Finding the biaxial strain in the (001) plane that gives MgZrO3 (Cm) a chosen band gap

This example asks at which biaxial strain in the (001) plane the band gap of MgZrO3 (Cm) equals 3.456 eV, to within 0.010 eV. We answer it by calculations in VASP with r2SCAN. Calculations are available only at the following settings: -3.6, -2.4, -1.2 and 0 %.

The first run, at 0 %, gives 3.504 eV. Since the first run already sat at one end of the range of settings and its value was too high, the remaining candidates all lie on one side of it. Of these, −1.2 % comes next, and it gives 3.457 eV. The search therefore ends after two runs, since the result is within the tolerance.